## Search of crystals of space group Cm for a crystal of given bulk modulus

Question: which of 10 crystals of space group Cm reaches a bulk modulus of 138 GPa, within 7 GPa? I compute candidates one by one using PET-OMAD-S in UPET 0.3.1. The table below lists the mean nearest-neighbour distance of every candidate, taken from earlier calculations.

```
candidate    mean nearest-neighbour distance (Å)
GaIn3N4                                    2.052
Al6Sb2As3P                                 2.466
TaNb3As2N2                                 2.325
Cd6HgTe6Se                                 2.762
SiGe3Sn2N8                                 1.947
BeCd4Te3Se2                                2.551
Al7As3P4                                   2.387
CaMgMo2N6                                  1.811
Sc2AsN                                     2.209
TaNb3Al8                                   2.692
```

For crystals of space group Cm, earlier results show mean nearest-neighbour distance and bulk modulus mostly moving in opposite directions: a larger mean nearest-neighbour distance usually means a lower bulk modulus. I pick candidates accordingly. The search begins with BeCd4Te3Se2, with a bulk modulus of 47 GPa. Since the value falls short, I move to a smaller mean nearest-neighbour distance and choose GaIn3N4 (2.052 Å). The result is 138 GPa. The result is close enough to 138 GPa. I take this crystal as the answer.